**Tuning the minimum direct gap of Na3BN2 (P2_1/c) through the biaxial strain in the (100) plane**

To see where the minimum direct gap of Na3BN2 (P2_1/c) comes to 1.97 eV within 0.01 eV, I varied the biaxial strain in the (100) plane and calculated each case with revTPSS in VASP. Before these calculations I had relaxed the crystal structures with r2SCAN. Any run I do has to be at one of -1.6, -0.8, 0, +0.8 and +1.6 %, as no other settings are possible.

At +1.6 %, the first result was 1.92 eV.

The value from my first run was too low, and that run had used the last setting available in that direction. That left one side only, so I tried 0 % and got 1.97 eV. This is close enough to 1.97 eV, and the search ended with that run.